The question is which of 9 crystals that contain gallium has a minimum direct gap of 1.6 eV, within 0.1 eV. We calculate the minimum direct gap with LAK in VASP, one candidate at a time. The crystal structures were relaxed beforehand with PBEsol, a different method from the one used for these values. To guide the choice, the table gives the mean atomic mass of every candidate, which we already have.

| candidate | mean atomic mass (u) |
|---|---|
| AlGaInSb3 (Imm2) | 96.1 |
| AlGa3Cu4O8 (P-3m1) | 38.6 |
| Sr2TaGaO6 (I4/m) | 52.2 |
| Sc2GaIn3N6 (Cm) | 49.0 |
| GaInP2 (R3m) | 61.6 |
| Al2Ga4SbP5 (Pm) | 50.8 |
| Al4Ga3InN8 (Pm) | 34.0 |
| Y2Sc2GaN5 (Cm) | 40.7 |
| GaP (R-3m) | 50.3 |

For crystals that contain gallium, previous results suggest that the mean atomic mass and the minimum direct gap tend to move in opposite directions: a higher mean atomic mass mostly means a smaller minimum direct gap. The search makes use of this. A first run for AlGa3Cu4O8 yields 2.6 eV. Since the value is too high, we picked Sr2TaGaO6, which has a higher mean atomic mass of 52.2 u. The result is 4.9 eV. Here the rule of thumb fails. Sr2TaGaO6 moves away from the target, so more than the mean atomic mass matters. Since the value is too high, we picked AlGaInSb3, which has a higher mean atomic mass of 96.1 u. The result is 0.9 eV. Since the value is too low, we picked GaInP2, which has a lower mean atomic mass of 61.6 u. The result is 1.6 eV. The result lies close enough to 1.6 eV, which makes this crystal the one we wanted. The search ended after four runs.